There are 10 crystals of space group Cm to choose from, and the target is a Young's modulus of 28 GPa, within 4 GPa. Each candidate gets its own SevenNet-l3i5 calculation in SevenNet 0.13.0.

The table below lists the mean nearest-neighbour distance of each candidate, taken from earlier calculations.

| candidate | mean nearest-neighbour distance (Å) |
|---|---|
| YGa2InO6 | 1.97 |
| GdAlGa2O6 | 1.89 |
| ZnCd4HgTe3Se3 | 2.70 |
| Na4SiGeS5O | 2.24 |
| Al3Ga3As2P4 | 2.39 |
| Ga5InSb3P3 | 2.49 |
| AlGa2Cd3Bi3Te3 | 2.78 |
| MgZnSi2GeO8 | 1.73 |
| Co5NiRu | 2.46 |
| Al3Ga3As5P | 2.45 |

Guided by earlier results for crystals of space group Cm, the search relies on the finding that those with a larger mean nearest-neighbour distance mostly show a lower Young's modulus. First up is Al3Ga3As2P4, with a result of 95 GPa. Since the value is above the target, AlGa2Cd3Bi3Te3 follows, its mean nearest-neighbour distance of 2.78 Å being larger. It returns 31 GPa. That matches the target of 28 GPa, so this crystal is the one sought.